### Finding a crystal with a set effective hole mass among crystals that contain fluorine

The question is which of 14 crystals that contain fluorine has an effective hole mass of 1.58 mₑ, within 0.09 mₑ. I answer it by calculating the candidates one after another with rev-vdW-DF2 in CP2K. For each candidate, the band gap from earlier calculations is listed below.

| candidate | band gap (eV) |
|---|---|
| Hg2IF (I4mm) | 1.535 |
| BrF3 (Cmc2_1) | 1.915 |
| PbIF (P4/nmm) | 1.794 |
| Na2PtF6 (P-3m1) | 2.278 |
| CaF2 (fluorite) | 7.029 |
| GeF2 (P2_12_12_1) | 4.114 |
| CsBiF4 (R-3m) | 4.609 |
| MgF2 (fluorite) | 6.231 |
| SrClF (P4/nmm) | 5.919 |
| BaYSe2F (P4/mmm) | 1.464 |
| SiSnS2F2 (Pmn2_1) | 1.170 |
| CdF2 (fluorite) | 2.848 |
| BaCdAsF (P4/nmm) | 1.018 |
| BaGeF4 (P4/nmm) | 4.009 |

Among crystals that contain fluorine, earlier results show that a larger band gap mostly goes with a larger effective hole mass. I let this guide which candidate to try.

The first candidate is CaF2, with an effective hole mass of 1.98 mₑ.

Since the result is too high, I moved to MgF2, whose band gap is smaller at 6.231 eV. The result is 2.01 mₑ.

The rule of thumb failed for MgF2, whose result moved away from the target. The band gap alone does not settle it, so the search continues. Since the result is too high, I moved to SrClF, whose band gap is smaller at 5.919 eV. The result is 1.54 mₑ.

This crystal is the one that matches the target of 1.58 mₑ, so the search is complete.